### Biaxial strain in the (001) plane needed for a given net spin moment per atom in La2MnCoSi2 (P-4m2)

Calculations with PBE, run in VASP, were used to find the biaxial strain in the (001) plane that brings the net spin moment per atom of La2MnCoSi2 (P-4m2) to 0.077 μB, allowing a deviation of 0.006 μB. For this question the available runs cover -1, 0, +1 and +2 % only.

The first run, at 0 %, gives 0.140 μB. This is too high, and since a single run does not show which way to go, a second one is made at +2 %, giving 0.061 μB. The results at 0 % and +2 % enclose the target. The run at +1 %, which lies between them, comes out at 0.091 μB. The search ends without a setting inside the tolerance. The target of 0.077 μB lies between the results for +1 % and +2 %, which are neighbours among the available settings, but both miss it. The closest is +1 %, with 0.091 μB. Interpolating linearly between them places the target at roughly +1.5 %.